## Crystals of space group P-6m2 that contain sulfur screened for density

We look for a density of 3.874 g/cm³, within 0.100 g/cm³, among 13 crystals of space group P-6m2 that contain sulfur. Each candidate gets its own PBE+D3(BJ) calculation in the unnamed plane-wave code.

Already known for all candidates is the mean atomic mass, listed here:

| candidate | mean atomic mass (u) |
|---|---|
| TaMo2SnSe6S2 | 85.79 |
| TaNbW2Se4S4 | 90.47 |
| NbVW2Se4S4 | 79.64 |
| ScNbS4 | 44.35 |
| VWMo2S8 | 56.93 |
| TiMoS4 | 45.34 |
| TaSeS | 97.33 |
| Sn2Se3S | 84.40 |
| HfMoS4 | 67.11 |
| ZrMoS4 | 52.57 |
| WMoS4 | 68.01 |
| In2SeS | 85.17 |
| SnSeS | 76.58 |

For crystals of space group P-6m2 that contain sulfur, mean atomic mass and density mostly rise together in earlier results. A higher mean atomic mass thus points to a higher density. This rule is limited to crystals of space group P-6m2 that contain sulfur.

For the first candidate, TiMoS4, the density is 4.234 g/cm³. This is too high. The next candidate should have a lower mean atomic mass. ScNbS4, at 44.35 u, gives 3.811 g/cm³. The result matches the target within the tolerance. The search ends with this crystal after two runs.